**Screening crystals of space group P3m1 that contain platinum by bulk modulus**

We screen 13 crystals of space group P3m1 that contain platinum for a bulk modulus of 186 GPa, with a tolerance of 3 GPa. Each calculation uses PET-OMat-S in UPET and treats a single candidate. Previous calculations provide the formation energy for all candidates. The table below collects them.

```
candidate    formation energy (eV/atom)
MnFeCo9Pt                        0.0154
MnCuPt                          −0.0533
Pt2RhIr                          0.0226
Ni2CuPt                          0.0235
Al6Pt3Rh                        −0.9625
Co6Pt2SiGe3                     −0.1855
Pt2RuMo3Si3                     −0.1210
Co5CuPt2                         0.0293
Ni5Pt3Si4                       −0.5094
Co2NiPt                          0.0072
Al2GaPt2                        −0.8613
MnCoPt2                         −0.0406
Ni2AuPtSi2                      −0.3089
```

Previous results on crystals of space group P3m1 that contain platinum indicate that the bulk modulus is mostly higher where the formation energy is higher. The search relies on this trend. Our first candidate, Al6Pt3Rh, yields 149 GPa. This falls short of the target. The next candidate has a higher formation energy. We choose Ni5Pt3Si4, with −0.5094 eV/atom, which yields 159 GPa. The result is too low. We therefore pick a crystal with a higher formation energy: Co6Pt2SiGe3, at −0.1855 eV/atom. It gives 156 GPa. The result for Co6Pt2SiGe3 moved away from the target, against the rule of thumb. The formation energy is therefore not the only factor. The search continues. Since the value is below the target, we try Co5CuPt2, with a higher formation energy of 0.0293 eV/atom. This gives 188 GPa. The target, 186 GPa, is thus met by this crystal. In total the search took four runs.